Finding the strain along [001] under uniaxial stress that gives ZnSnO3 (C2/m) the wanted density

We're searching for the strain along [001] under uniaxial stress that gives ZnSnO3 (C2/m) a density of 6.42 g/cm³, plus or minus 0.01 g/cm³, by running LDA in VASP 6.6.1 at several settings. Runs exist for -3, -1.5, 0, +1.5 and +3 %. Those are the only settings we can pick from.

So first we try 0 %. That gives 6.48 g/cm³. The current value is too high. It is known that stretching a crystal usually lowers its density. Following that, the next setting is +1.5 %, with a result of 6.45 g/cm³. A straight line through the last two results hits the target at roughly +3.0 %. The nearest setting to that is +3 %, which gives 6.42 g/cm³. That meets the target of 6.42 g/cm³ within the tolerance. The search took three runs in total.